The task is to find a band gap of 3.4 eV, within 0.2 eV, among 12 crystals of three elements. Candidates are calculated one at a time using G0W0@PBE in VASP. Before these calculations, all structures were relaxed with a different method, PBEsol.

We start from the mean atomic mass of each candidate, already available and shown below.

```
candidate  structure  mean atomic mass (u)
CsBrF6           R-3                 40.85
MgCdF4        P4/mmm                 35.45
ScHO2         Pmn2_1                 19.49
Al3SbP2        I-4m2                 44.11
Li3ICl2       I4/mmm                 36.44
KAlTe2        I4/mcm                 80.32
Al3InN4           Pm                 31.47
Al3GaSb4       P-4m2                 79.71
AlGa5N6         P3m1                 38.30
SnSiO4         F-43m                 35.13
ZrHfO4         I-4m2                 55.62
ZnBe3O4        I-42m                 19.55
```

The choice is guided by earlier results for crystals of three elements: where the mean atomic mass is higher, the band gap is mostly smaller.

1. The first result, for Al3SbP2, is 1.7 eV.
2. To raise the value, the next candidate has a lower mean atomic mass. This is Al3InN4 at 31.47 u, giving 3.5 eV.

This is within the tolerance, so this crystal is the one sought.